# Search over biaxial strain in the (001) plane for a chosen density of BaSrZr2O6 (P4/mmm)

This search sought the biaxial strain in the (001) plane giving BaSrZr2O6 (P4/mmm) a density of 6.427 g/cm³, within 0.020 g/cm³. All runs used LDA with GPAW. Runs were possible only at -4.5, -3, -1.5 and 0 %.

The first run, at 0 %, gave 6.015 g/cm³.

It is known that stretching a crystal usually lowers its density. Because the current value was too low, -1.5 % was chosen next. It gave 6.154 g/cm³.

A linear estimate from the last two runs put the target near -4.4 %. The run at -4.5 %, the closest setting available, gave 6.439 g/cm³.

The result fell inside the tolerance, so no further runs were made. The search took three runs.